This search goes through 12 crystals that contain nitrogen to find one with a minimum direct gap of 1.3 eV, within 0.1 eV. The minimum direct gap is calculated with HSE06 in VASP, one candidate at a time. Before these calculations, the crystal structures had been relaxed with r2SCAN.

The mean atomic mass of each candidate is already known, as listed in the table below.

| candidate | mean atomic mass (u) |
|---|---|
| Ge2SiN4 (P2_1/m) | 32.77 |
| MgGeN2 (R-3m) | 31.24 |
| Ga2InN3 (Imm2) | 49.38 |
| HfGe2N4 (R3m) | 54.25 |
| HfPbN2 (P4/nmm) | 103.43 |
| SrMg2N2 (P-3m1) | 32.85 |
| AlGa2N3 (R3) | 34.74 |
| Ga3In2N5 (R3m) | 50.88 |
| Sc2InN3 (P-3m1) | 41.13 |
| Li5NCl2 (R-3m) | 14.95 |
| HfMoN2O2 (C2/m) | 55.74 |
| YSc3Al2N6 (Pmm2) | 30.15 |

For crystals that contain nitrogen, earlier results show a common pattern: when the mean atomic mass is higher, the minimum direct gap is mostly smaller. Let's use that to pick candidates.

We begin with Ga2InN3. Its calculated minimum direct gap is 1.9 eV. Because the result is too high, we choose HfGe2N4, whose mean atomic mass of 54.25 u is higher. Its result is 2.3 eV. This time the rule of thumb did not hold: HfGe2N4 took us further from the target. Clearly the mean atomic mass is not the only factor, so we go on. Because the result is too high, we choose HfMoN2O2, whose mean atomic mass of 55.74 u is higher. Its result is 2.0 eV. That is too high, so next is a crystal with a higher mean atomic mass: HfPbN2, at 103.43 u. It gives 1.3 eV. Here we have found the crystal we wanted, after four runs.